### Finding the pressure that gives Ti2InC (P6_3/mmc) the wanted mean nearest-neighbour distance

My target is a mean nearest-neighbour distance of 2.2944 Å for Ti2InC (P6_3/mmc), with a tolerance of 0.0020 Å. I vary the pressure and calculate each setting with PET-OMAD-S in UPET 0.3.1. I have set up calculations at 0, 2.5, 5, 7.5 and 10 GPa only. Settings between these values are not possible.

I started at 0 GPa, which gives 2.3296 Å. The value so far was too high. Since pressure usually brings the atoms closer together, I moved to 5 GPa, on the side this points to, and obtained 2.3043 Å.

A straight line through the last two runs reaches the target at about 7.0 GPa. The nearest available setting is 7.5 GPa, which gives 2.2930 Å. With that, the target of 2.2944 Å is met within the tolerance, after three runs in total.

For reference, here are the runs from this report in the order in which I carried them out.

| pressure (GPa) | mean nearest-neighbour distance (Å) |
|---|---|
| 0 | 2.3296 |
| 5 | 2.3043 |
| 7.5 | 2.2930 |